### Al2Ga (C2/c): density against pressure

Which pressure gives Al2Ga (C2/c) a density of 4.849 g/cm³, to within 0.030 g/cm³? Calculations with PET-OMAD-S in UPET are used to find out. Consider only 0, 4, 8, 12 and 16 GPa, since runs at any other setting are not possible here.

A first calculation at 0 GPa gives 4.155 g/cm³. With the value too low, the next setting is chosen on the side indicated by the fact that pressure raises the density. This is 4 GPa, and the result is 4.364 g/cm³.

Drawing a straight line through the last two results puts the target near 13.3 GPa. The closest setting available is 12 GPa. It gives 4.693 g/cm³. A linear estimate based on the last two runs gives about 15.8 GPa. At 16 GPa, the nearest available setting, the result is 4.833 g/cm³. The tolerance is satisfied, and the search is complete.